### Finding a crystal with the required density among crystals that contain silver

Problem: which of the 13 crystals that contain silver has a density of 6.302 g/cm³, to within 0.200 g/cm³? The density is calculated with r2SCAN+D3(BJ) in VASP, one candidate at a time. Each candidate's mean atomic mass is already available and is listed here.

```
candidate,structure,mean atomic mass (u)
CsAgO,Cmcm,85.6
AgBiCl2O,Cmcm,80.7
AgAuS2,C2/m,92.2
Ag2O3,Pn-3m,52.7
LiAgCl2,P4/mmm,46.4
AgSe2N,Imm2,70.0
RbAg2PS4,I-42m,57.6
AgCl,P6_3/mmc,71.7
Li3AgCl4,Pm-3m,33.8
NaAgICl,P4/mmm,73.3
Ag2HgSiTe4,I-42m,119.4
Ag3Au,Cu3Au type,130.1
CuAg2Sn,Pm,99.5
```

Earlier results suggest that, for crystals that contain silver, a higher mean atomic mass usually comes with a higher density, so we choose accordingly.

The calculation for RbAg2PS4, taken first, gives 4.215 g/cm³. Below target, so the next candidate has a higher mean atomic mass. This is AgBiCl2O, at 80.7 u, giving 6.415 g/cm³. The result agrees with the target of 6.302 g/cm³ within the tolerance, so this is the crystal sought.